This section determines, by PBEsol calculations in GPAW, the thickness of a film with (110) faces that brings the minimum direct gap of TlBr (rock salt) to 3.38 eV within 0.06 eV. The set of permitted settings is restricted to 4.6, 9.3, 13.9 and 18.6 Å.

The first run, at 18.6 Å, gives 2.13 eV. With 13.9 Å, the next run gives 2.32 eV. This setting was chosen because the first run, made at the outermost available setting, gave a value below the target, which leaves settings on one side only.

Right direction, insufficient step. Next run at 9.3 Å: 2.65 eV. The last step moved in the right direction but not far enough, so the next run is at 4.6 Å, further on. It gives 3.41 eV. With this result the target of 3.38 eV is reached within the tolerance, and the search stops.